The target is a density of 11.305 g/cm³, with a tolerance of 0.200 g/cm³. There are 8 crystals of space group P2/m to choose from. We calculate them one at a time, with PBE in the unnamed plane-wave code.

Here are the candidates with their mean atomic mass. These values are known in advance.

| candidate | mean atomic mass (u) |
|---|---|
| TaNbC | 95.29 |
| TaVW2 | 149.89 |
| TiTaAl2 | 70.70 |
| Ta3RhO8 | 64.48 |
| Si3SnO8 | 27.58 |
| BiSb | 165.37 |
| Zr3GeO8 | 39.52 |
| Ca3ZnCu2O6 | 34.06 |

For crystals of space group P2/m, a higher mean atomic mass mostly goes with a higher density. Earlier results show this. It helps us pick the next candidate.

1. Let us begin with TaVW2. Its density is 15.616 g/cm³.
2. The value lies above the target. The next candidate should have a lower mean atomic mass. TaNbC has 95.29 u, and it gives 11.245 g/cm³.

This crystal is the one we wanted. The search ends after two runs.